## Searching crystals of space group I-4 for a given formation energy

The task is to find, among 13 crystals of space group I-4, a crystal whose formation energy is −2.8744 eV/atom within 0.1000 eV/atom. I run r2SCAN in VASP for one candidate after another.

Before starting, I list the mean nearest-neighbour distance of the candidates, which earlier calculations have already provided.

| candidate | mean nearest-neighbour distance (Å) |
|---|---|
| ZrHfGe2O8 | 1.83 |
| AlCdAgHgTe4 | 2.71 |
| ZnCdSi2As4 | 2.41 |
| Sn9C | 2.53 |
| TiSnS4 | 2.30 |
| HfSn5N8 | 2.05 |
| ScPS4 | 2.12 |
| AlGaAg2Se4 | 2.47 |
| GaInCuAgSe4 | 2.47 |
| SiGeSn2O8 | 1.78 |
| LiSiBO4 | 1.57 |
| SrCaNbGaO6 | 2.09 |
| InAsS4 | 2.23 |

To pick candidates, I rely on what earlier results show for crystals of space group I-4: those with a larger mean nearest-neighbour distance mostly have a higher formation energy.

The first candidate is InAsS4, and its formation energy comes out as −0.3307 eV/atom. Too high. The next candidate should have a smaller mean nearest-neighbour distance, so I pick LiSiBO4 (1.57 Å), which gives −2.8130 eV/atom. This is the crystal I was looking for, so the search ends after two runs.